### Working out the biaxial strain in its plane needed for a given film height in InClO (single layer)

We wanted to find the biaxial strain in its plane at which InClO (single layer) had a film height of 5.599 Å, give or take 0.009 Å. For that we ran SevenNet-l3i5 in SevenNet. Only the settings -1.2, 0, +1.2 and +2.4 % are admissible for the calculations.

At 0 %, the starting point, the calculation gave 5.662 Å. That was too high, and from one run we could not tell which way to move, so we ran a second one at +1.2 %. It gave 5.602 Å. That was within the tolerance, so we stopped there.